This search aims to identify, among 12 crystals of three elements, one whose elastic constant C33 equals 280.74 GPa within 8.00 GPa. The elastic constant C33 of each candidate is computed individually with PBE in the unnamed code.

The table below lists the volume per atom of each candidate, as obtained in earlier calculations.

| candidate | volume per atom (Å³) |
|---|---|
| Ga2CO (P3m1) | 12.8 |
| CuAg2Mo2 (I4mm) | 15.6 |
| Eu2TeS (P4/mmm) | 30.4 |
| ZnCdO2 (P-4m2) | 14.4 |
| CdHg2Te3 (P3m1) | 36.6 |
| YIn2N3 (P-3m1) | 13.6 |
| ZrNiP2 (P4/nmm) | 14.6 |
| TaNbN2 (P4/mmm) | 10.8 |
| MnCoO3 (R-3) | 9.6 |
| InCu2Sb (P-6m2) | 19.4 |
| ZnCdSe2 (R3m) | 26.6 |
| GaAlP2 (R3m) | 20.9 |

Earlier results for crystals of three elements show that those with a larger volume per atom mostly have a lower elastic constant C33. This guides the choice of candidates. The search starts with Ga2CO, for which the calculation gives 198.93 GPa. As the value is too low, a candidate with a smaller volume per atom is selected, namely MnCoO3, with 9.6 Å³. Its result is 276.31 GPa. The crystal thus meets the target of 280.74 GPa, and the search concludes.